This experiment searches 10 crystals of space group R-3m for a maximum zone-centre phonon frequency without LO shift of 288.13 cm⁻¹, allowing 20.00 cm⁻¹ either way. Each candidate is calculated separately with PBEsol, using the unnamed code.

The volume per atom of each candidate is known from earlier calculations and is listed in the table below.

\begin{tabular}{lr}
\hline
candidate & volume per atom (Å³) \\
\hline
Sc2AsS & 18.4 \\
BaSrTe2 & 38.9 \\
YNbC2 & 12.9 \\
ZnCdSe2 & 20.2 \\
Ni3Sn2Te2 & 18.6 \\
AgSnBi & 28.0 \\
Nb2C & 13.9 \\
Cs4GeSnCl12 & 30.3 \\
Sc2GaIn2N5 & 11.3 \\
Na2BrF & 18.8 \\
\hline
\end{tabular}

Earlier results for crystals of space group R-3m show that those with a larger volume per atom mostly have a lower maximum zone-centre phonon frequency without LO shift. This guides the choice of the next candidate. We start with Na2BrF. Its maximum zone-centre phonon frequency without LO shift comes out as 233.11 cm⁻¹. The value is too low. We move to a smaller volume per atom and take Sc2AsS (18.4 Å³), which gives 307.70 cm⁻¹. That is within the tolerance, so this is the crystal the search was meant to find.